Using MACE-MPA-0+D3(BJ) in MACE 0.3.16, we calculate the change in volume per atom of 12 oxygen-doped crystals that contain nitrogen one by one until one reaches −0.34 % within 0.06 %. The following table collects the distance to the site's neighbours of the candidates, taken from earlier calculations.

| candidate | crystal structure | defect | mean distance to neighbours (Å) |
|---|---|---|---|
| Ge3N4 | Fd-3m | O-doped, cell of 28 atoms | 2.06 |
| Al2Ga2P3N | C2 | O-doped, cell of 32 atoms | 2.11 |
| Al2Ga2PN3 | Pm | O-doped, cell of 32 atoms | 2.16 |
| Sc4InN5 | C2/m | O-doped, cell of 30 atoms | 2.29 |
| Al2GaN3 | I4/mmm | O-doped, cell of 30 atoms | 2.13 |
| Si5GeN8 | Pm | O-doped, cell of 28 atoms | 1.85 |
| AlN | wurtzite | O-doped, cell of 48 atoms | 1.96 |
| Sr2IN | R-3m | O-doped, cell of 28 atoms | 2.66 |
| ScAlN2 | C2/m | O-doped, cell of 32 atoms | 2.21 |
| ZrCdN2 | R-3m | O-doped, cell of 28 atoms | 2.42 |
| YScAl2N4 | R-3m | O-doped, cell of 32 atoms | 2.27 |
| In3P2N | Pm | O-doped, cell of 24 atoms | 2.32 |

Earlier results for oxygen-doped crystals that contain nitrogen show that those with a larger distance to the site's neighbours mostly have a smaller change in volume per atom. This guides the choice of candidates.

The first candidate is O-doped YScAl2N4, and its change in volume per atom comes out as −0.16 %. Since the value lies above the target, we choose a larger distance to the site's neighbours and calculate O-doped In3P2N (2.32 Å), which gives 1.08 %. Against expectation from the distance to the site's neighbours, the value for O-doped In3P2N lies further from the target. We carry on with the search. Since the value lies above the target, we choose a larger distance to the site's neighbours and calculate O-doped Sr2IN (2.66 Å), which gives −0.36 %. That matches the target of −0.34 %, and the search stops after three runs.